## A target density and where to find it among crystals that contain barium

We want a crystal with a density of 4.08 g/cm³, give or take 0.10 g/cm³, from a set of 13 crystals that contain barium. Each candidate gets its own PBE+SOC calculation in the unnamed code. The table below gives the mean atomic mass of each candidate, which is known beforehand.

| candidate | mean atomic mass (u) |
|---|---|
| BaZrO3 (Pmm2) | 55 |
| BaZrO3 (cubic perovskite) | 55 |
| BaB2 (P6/mmm) | 53 |
| Ba2TeS (R-3m) | 109 |
| BaF2 (CdI2 type) | 58 |
| BaS (rock salt) | 85 |
| BaTiO3 (P4mm) | 47 |
| BaS (zinc blende) | 85 |
| BaF2 (fluorite) | 58 |
| BaTe (P6_3/mmc) | 132 |
| BaB (rock salt) | 74 |
| BaTe (rock salt) | 132 |
| BaTe (zinc blende) | 132 |

We can use a trend seen before in crystals that contain barium: a higher mean atomic mass mostly comes with a lower density. It points to the next candidate.

1. We start with BaZrO3 (cubic perovskite) and get 6.07 g/cm³.
2. That is too high, so next is a crystal with a higher mean atomic mass. This is BaTe (P6_3/mmc), at 132 u, and it gives 4.07 g/cm³.

This crystal meets the target, and we stop.